The question addressed here is what biaxial strain in the (001) plane gives ZrTiH4 (C2/m) a mean nearest-neighbour distance of 1.949 Å, allowing a deviation of 0.001 Å. It is answered by calculations with PBE in VASP. Runs can be carried out at -3, -2, -1 and 0 % and at no other settings.

The first run, at 0 %, gives 1.954 Å. The result up to this point is too high. Given that stretching a crystal usually moves its atoms apart, the setting -1 % is taken next, and it gives 1.952 Å. The previous step approached the target without reaching it. A run further along, at -2 %, gives 1.949 Å. As this lies within the tolerance around the target value, 1.949 Å, the search stops here after three runs.

The complete set of runs, in the order in which they were made, is given in the following table.

```json
[
  {"strain (%)": 0, "mean nearest-neighbour distance (Å)": 1.954},
  {"strain (%)": -1, "mean nearest-neighbour distance (Å)": 1.952},
  {"strain (%)": -2, "mean nearest-neighbour distance (Å)": 1.949}
]
```